## Finding the biaxial strain in the (001) plane at which MoB4 (Immm) reaches a target volume per atom

The question is at which biaxial strain in the (001) plane the volume per atom of MoB4 (Immm) reaches 8.686 Å³, within 0.020 Å³. This can be answered with calculations using PBEsol in VASP 6.6.1. Only the following settings can be run: -1, 0, +1 and +2 %.

I started at -1 %, which gives 8.242 Å³. The value so far is too low. Since stretching a crystal usually gives it more volume, the next setting to try is +1 %, which gives 8.545 Å³. A linear estimate based on the last two runs suggests +1.9 %. The closest setting is +2 %, and the calculation there gives 8.696 Å³. This result is close enough to 8.686 Å³, and the search ends after three runs.